# Control of effective hole mass in Si2CSO (Cc) by strain along [010] under uniaxial stress

At what strain along [010] under uniaxial stress does the effective hole mass of Si2CSO (Cc) reach 1.263 mₑ, within 0.007 mₑ? Calculations with PBEsol in Quantum ESPRESSO 7.5 are used to answer this. The available settings are limited to -2.4, -1.6, -0.8 and 0 %.

The search begins at -1.6 %, with a result of 1.276 mₑ. This is too high, and one run does not show in which direction to go, so a second run is made at -2.4 %. It gives 1.239 mₑ. Between the adjacent settings -2.4 % and -1.6 % the result crosses 1.263 mₑ, but neither run is within the tolerance. Of the two, -1.6 % comes closest with 1.276 mₑ. Interpolating linearly, the target would be reached near -1.88 %.